Calculations with PET-OMAD-S in UPET determine the share of In replaced by Ga that brings the density of In2AsP (Cm) to 4.86 g/cm³ within 0.02 g/cm³. The available settings are limited to 0, 16.7, 66.7, 83.3 and 100 %.

At 16.7 %: 5.15 g/cm³. Too high, direction unknown from one run. Second run at 66.7 % gives 4.95 g/cm³. A straight line through the last two results points to about 89 %. The nearest setting, 83.3 %, gives 4.86 g/cm³. That matches 4.86 g/cm³ within tolerance, and the search stops here, after three runs.